Using SevenNet with SevenNet-l3i5, the surface energy was computed candidate by candidate to find which of 11 films that contain caesium comes to 0.223 J/m² within 0.010 J/m². For reference, the table below lists the mean nearest-neighbour distance of all candidates, taken from earlier calculations.

```
candidate	crystal structure	film	mean nearest-neighbour distance (Å)
Cs2PtI3Cl3(11-20)	R3m	8.0 Å	2.7364
Cs3K2AgSb2(11-20)	R-3m	9.3 Å	3.3339
CsNaAu2(110)	P4/mmm	11.1 Å	3.1010
CsRbGeF6(110)	F-43m	6.4 Å	2.0848
CsNa2Bi(110)	Heusler	8.6 Å	3.4550
Cs2O(11-20)	R-3m	6.2 Å	2.6520
CsIBr2(10-10)	R-3m	14.8 Å	2.9853
Cs2YAgF6(110)	Fm-3m	6.6 Å	2.3655
CsTlI2(10-10)	P-3m1	18.0 Å	3.5628
CsC8(10-10)	P6/mmm	4.3 Å	1.4965
Cs3AlF6(110)	Fm-3m	9.8 Å	2.1889
```

Since, for films that contain caesium, a larger mean nearest-neighbour distance has mostly been found together with a lower surface energy, this trend served as a guide for the choice. The first candidate is Cs3AlF6(110), with a calculated surface energy of 0.303 J/m². The value lies above the target. The search therefore moves to Cs2YAgF6(110), whose mean nearest-neighbour distance of 2.3655 Å is larger, and obtains 0.223 J/m². This crystal is therefore the one sought, and the search ends here.